We want to find the biaxial strain in the (001) plane at which WMoO6 (P4mm) attains a volume per atom of 13.649 Å³, to within 0.010 Å³. This is done with a series of calculations using PBEsol in VASP. A run is possible at each of -3, -2, -1 and 0 %, and these are the only settings we can use.

We begin at 0 %, where the calculation yields 13.939 Å³. The result up to this point is too high. It is known that stretching a crystal usually gives it more volume, so the setting has to be shifted accordingly, and with -2 % the calculation gives 13.698 Å³. Moving further in the same direction, to -3 %, follows from the last step having come up short. The result there is 13.654 Å³. This lies within the tolerance of the target, so the search ends here.